Goal: find the thickness of a film with (100) faces at which the density of states near the Fermi level of Zr4TiC5 (C2/m) reaches 0.35 states/eV per atom, within 0.03 states/eV per atom. Calculations with PBE in VASP 6.6.1 are used to answer this. Only 4.7, 9.5, 14.2 and 19 Å are available as settings for the runs.

At 19 Å, the first calculation returns 0.30 states/eV per atom. Since the opening run already used the extreme setting and fell short, the search can only move one way from here. Running 9.5 Å next: 0.49 states/eV per atom. Between 9.5 Å and 19 Å the value must cross the target. A run at 14.2 Å, in that interval, gives 0.37 states/eV per atom. Close enough to 0.35 states/eV per atom. Done after three runs.